**Crystals that contain strontium: search by mean nearest-neighbour distance**

This page follows a search among 9 crystals that contain strontium for a mean nearest-neighbour distance of 2.19 Å, within 0.04 Å. Each candidate gets its own PBEsol calculation in VASP. We start from the mean atomic mass, already known for all candidates:

| candidate | structure | mean atomic mass (u) |
|---|---|---|
| Sr3AsN | Pnma | 70 |
| BaSr3BiSb | Imm2 | 122 |
| BaSrRu2O6 | Pmma | 52 |
| SrHF | half-Heusler | 36 |
| SrHfFe2O6 | R32 | 47 |
| BaSrZrSnO6 | P4/mmm | 53 |
| SrLaFe2O6 | P4/mmm | 43 |
| SrHfTiSnO6 | F-43m | 53 |
| SrHfBiSb | R3m | 149 |

Among crystals that contain strontium, a higher mean atomic mass mostly goes with a larger mean nearest-neighbour distance, according to earlier results. This guides which candidate we try.

The first candidate is BaSrRu2O6, and its mean nearest-neighbour distance comes out as 2.10 Å.

Since the value is too low, we try BaSrZrSnO6, which has a higher mean atomic mass (53 u). It gives 2.22 Å.

So this crystal is the one we look for, found after two runs.